**Selecting a crystal by elastic constant C13 among crystals that contain titanium**

Question: which of the 10 crystals that contain titanium has an elastic constant C13 of 141.7 GPa, within 6.0 GPa? The elastic constant C13 is calculated with SevenNet-0 in SevenNet, one candidate at a time. Formation energy of the candidates, from earlier calculations:

| candidate | structure | formation energy (eV/atom) |
|---|---|---|
| TiTaPb2O6 | P4/mmm | −2.24 |
| ZrTi2NbN4 | P4/mmm | −1.53 |
| TiWC2 | P4/mmm | −0.55 |
| TiNbO4 | I4_1/a | −2.69 |
| Ti2NbN3 | P-3m1 | −1.51 |
| HfTiC | R3m | −0.67 |
| TiNbPb2O6 | P4/mmm | −2.15 |
| KSrTi2O6 | P4/mmm | −2.74 |
| Ba3Ti2SnO9 | P-3m1 | −2.84 |
| Zr2TiNbO8 | I-4 | −3.02 |

Earlier results for crystals that contain titanium show that those with a higher formation energy mostly have a higher elastic constant C13. This guides the choice among the candidates.

First candidate: TiTaPb2O6, with an elastic constant C13 of 101.9 GPa. The result falls short of the target. Next: Ti2NbN3, whose formation energy is higher (−1.51 eV/atom). Result: 217.2 GPa. Linear estimate from the last two results: formation energy about −1.99 eV/atom. Closest remaining candidate: TiNbPb2O6, at −2.15 eV/atom. Result: 109.3 GPa. Since the last result is too low, the next candidate has a higher formation energy: ZrTi2NbN4, at −1.53 eV/atom, giving 127.8 GPa. The search stops here with no crystal found for the target of 141.7 GPa. By the rule of the search and the results so far, the formation energy must lie between −1.53 eV/atom and −1.51 eV/atom, but every untried candidate lies outside this range. The closest result was that of ZrTi2NbN4, 127.8 GPa. Total: four runs.